## Determination of the share of Te replaced by Se at which Bi3SbTe4S2 (Cm) attains a target formation energy

It was to be determined at which share of Te replaced by Se the formation energy of Bi3SbTe4S2 (Cm) comes to -0.3883 eV/atom within 0.0060 eV/atom. Calculations were performed with VASP 6.6.1 at the r2SCAN+D3(BJ) level. Only the settings 0, 25, 50, 75 and 100 % can be used for the runs.

The starting point was 100 %, for which -0.4069 eV/atom was found.

A value below the target was obtained in the first run, which used a setting at one end of the range. The search is therefore continued on the one remaining side, with 50 %. The result is -0.3578 eV/atom.

A straight line through the last two runs reaches the target at about 81 %. The nearest available setting, 75 %, was used next and gave -0.3866 eV/atom.

The tolerance is met, and the search is concluded with three runs in total.